A target effective hole mass among crystals that contain indium

There are 13 crystals that contain indium to choose from, and the target is an effective hole mass of 1.675 mₑ, within 0.050 mₑ. Each candidate gets its own r2SCAN+rVV10 calculation in the unnamed plane-wave code.

For every candidate, the band gap is known from previous calculations:

\begin{tabular}{lr}
\hline
candidate & band gap (eV) \\
\hline
Ga2In3P5 (I-4m2) & 1.295 \\
Sc3AlInN5 (R3m) & 1.270 \\
InGeBi3Se7 (P3m1) & 0.792 \\
AlGaIn2O6 (R3) & 2.883 \\
Ga5InN6 (P3m1) & 1.172 \\
InS (C2/m) & 1.409 \\
ScInTe3 (Cmc2\_1) & 0.746 \\
Al3GaInP5 (R3m) & 1.390 \\
GaInS2 (P6\_3mc) & 1.477 \\
Zn2AlInO5 (P6\_3/mmc) & 2.113 \\
AlInS3 (R3c) & 2.264 \\
Y7ScIn4N12 (I4/mmm) & 0.556 \\
ScInO3 (R-3) & 3.902 \\
\hline
\end{tabular}

Among crystals that contain indium, a larger band gap has mostly gone together with a larger effective hole mass in earlier results, and that pattern guides the search.

1. The first candidate is Y7ScIn4N12, and its effective hole mass comes out as 0.361 mₑ.
2. To bring the value up, a crystal with a larger band gap is chosen: AlGaIn2O6, at 2.883 eV. It gives 1.677 mₑ.

This crystal fits, and the search ends here.